Among 11 crystals of three elements, one with a longitudinal speed of sound of 2.13 km/s, within 0.20 km/s, was sought. Candidates were calculated one after another with HSEsol, using the unnamed plane-wave code.

Values of volume per atom from earlier calculations were available for all candidates and are given below.

```
candidate         volume per atom (Å³)
Y3CdN (Pm-3m)                     21.9
CuPd2Sn (P4/mmm)                  14.9
SrNiF6 (R-3m)                     11.8
ZrTaC2 (P-3m1)                    11.7
CdPb3Se4 (Pm-3m)                  26.9
Y3ZnN (Pm-3m)                     21.2
ZrNbC2 (P-3m1)                    11.7
YInO3 (R3c)                       13.2
HfZn3Ga3 (R-3m)                   17.6
SrNiBr6 (R-3m)                    29.5
WSiGe (I4mm)                      13.9
```

Earlier results for crystals of three elements showed that those with a larger volume per atom mostly had a lower longitudinal speed of sound, and this guided the choice of candidates. First, CuPd2Sn was taken, giving a longitudinal speed of sound of 4.70 km/s. Too high. The search moved to a larger volume per atom and chose Y3CdN, at 21.9 Å³, which gave 5.59 km/s. The value for Y3CdN ran against the rule of thumb. The volume per atom was therefore not the only factor. To bring the value down, SrNiBr6 was calculated next, its volume per atom being 29.5 Å³ and thus larger. The result was 2.17 km/s. As this crystal met the target of 2.13 km/s, it was taken as the result of the search.